Here I determine the pressure at which NbMoTe2Se2 (P-6m2) reaches a lattice parameter c of 13.09 Å, within 0.02 Å, by calculation with PBE+D3(BJ) in GPAW. The settings available to me are 0, 1.5, 3 and 4.5 GPa, and nothing in between.

At 0 GPa I obtain 13.40 Å. So far the value is too high. From physics, pressure usually shortens the lattice parameters. I therefore continue with 1.5 GPa, and the result is 13.22 Å. From the last two points, a straight line gives roughly 2.6 GPa. The closest setting I can use is 3 GPa, and it gives 13.10 Å. That is close enough to the target of 13.09 Å, and I stop.

All runs from the steps above are listed below in the order I made them.

```
pressure (GPa),c (Å)
0,13.40
1.5,13.22
3,13.10
```